# Finding the biaxial strain in its plane that gives ZnCl2 (single layer) a target maximum zone-centre phonon frequency without LO shift

Using revPBE+D3(BJ) as run in GPAW 26.7.0, calculations are performed for ZnCl2 (single layer) at several values of the biaxial strain in its plane until its maximum zone-centre phonon frequency without LO shift lies within 1 cm⁻¹ of 272 cm⁻¹. Runs can be carried out only at -2, -1, 0, +1 and +2 %, so the answer has to be found among these settings.

The first calculation, at 0 %, gives 278 cm⁻¹. With the value above the target and only one run available, it is not clear in which direction to proceed, so the setting is tried at +2 % as well. This gives 266 cm⁻¹.

By a linear estimate from the two most recent runs, the target lies at about +1.0 %. The calculation at the nearest available setting, +1 %, gives 272 cm⁻¹. With this result the target of 272 cm⁻¹ is met within the tolerance, and the search ends.

Each of the runs mentioned above is listed in the table that follows, in the order of calculation.

| strain (%) | max. phonon at Γ, no LO shift (cm⁻¹) |
|---|---|
| 0 | 278 |
| 2 | 266 |
| 1 | 272 |